This search looks for the strain along [110] under uniaxial stress at which the minimum optical phonon frequency of MgF2 (fluorite) equals 198.79 cm⁻¹, to within 3.00 cm⁻¹. All runs are done with PBE in VASP 6.6.1. The search is limited to the settings -3, -2, -1 and 0 %, since runs are possible there and nowhere else.

Starting at -3 %, the calculation gives 180.57 cm⁻¹. The first run used a setting at one end of the range, and its result was too low. Only settings on one side of it remain. The next run uses -1 % and gives 217.62 cm⁻¹.

Drawing a straight line through the last two results puts the target near -2.0 %. The next run is at -2 %, the nearest setting available, and gives 199.81 cm⁻¹. That lies within the tolerance around the target of 198.79 cm⁻¹. The search stops here.

The runs above are gathered in one table, in the order of calculation.

```json
[
  {"strain (%)": -3, "min. optical phonon at Γ (cm⁻¹)": 180.57},
  {"strain (%)": -1, "min. optical phonon at Γ (cm⁻¹)": 217.62},
  {"strain (%)": -2, "min. optical phonon at Γ (cm⁻¹)": 199.81}
]
```